Among 10 crystals of space group I-42m, I looked for one with an elastic constant C33 of 66.5 GPa, give or take 2.0 GPa. Each candidate was calculated separately with LDA in SIESTA 5.4.2.

From earlier calculations we already know the formation energy of every candidate:

```
candidate   formation energy (eV/atom)
CaAg2GeO4                      -1.6041
AlAgHg2Te4                     -0.1936
CdAg2GeTe4                     -0.0060
AlCd2AgSe4                     -0.5375
CsRb2TaO8                      -1.8774
AlCd2AgTe4                     -0.2649
MgCu2SiS4                      -0.8347
AlCd2AgS4                      -0.7846
Rb3TaO8                        -1.8687
Zn2AlAgS4                      -0.8581
```

Earlier results for crystals of space group I-42m show that a higher formation energy mostly goes with a lower elastic constant C33, so that's a useful guide for picking the next candidate. Starting with CdAg2GeTe4, the calculated elastic constant C33 is 61.3 GPa. That's too low, so next is a crystal with a lower formation energy: AlAgHg2Te4, at -0.1936 eV/atom. It gives 64.7 GPa. This one meets the target of 66.5 GPa, so the search ends here after two runs.